The aim of this search is to find the biaxial strain in the (0001) plane at which the volume per atom of ZnSnO3 (R32) reaches 11.56 Å³, within 0.02 Å³. The question is answered with PBE calculations in VASP 6.6.1. Runs can be carried out only at -3.6, -2.4, -1.2 and 0 %, so the answer has to be found among these settings.

As a starting point, a run at −3.6 % yields 11.41 Å³. Stretching a crystal usually gives it more volume, as is known from physics. With the current value too low, this fixes the side on which the next setting lies, and −2.4 % was therefore run. Its result was 11.57 Å³. This result lies close enough to the target, so no further runs are needed.